At which biaxial strain in the (001) plane does HfRh3 (Cu3Au type) have a Fermi velocity of 4.474 ×10⁵ m/s, to within 0.010 ×10⁵ m/s? We address this with rev-vdW-DF2 calculations in CP2K 2026.2. Runs were possible only at the settings -3.6, -2.4, -1.2 and 0 %.

We begin at -2.4 %. The result is 4.364 ×10⁵ m/s. This undershoots the target. To learn which way to move, we try 0 %. The result is 4.214 ×10⁵ m/s.

The last two runs suggest, on a straight line, a setting of about -4.2 %. The closest available choice is -3.6 %, which gives 4.470 ×10⁵ m/s. The tolerance is met, and the search stops after three runs.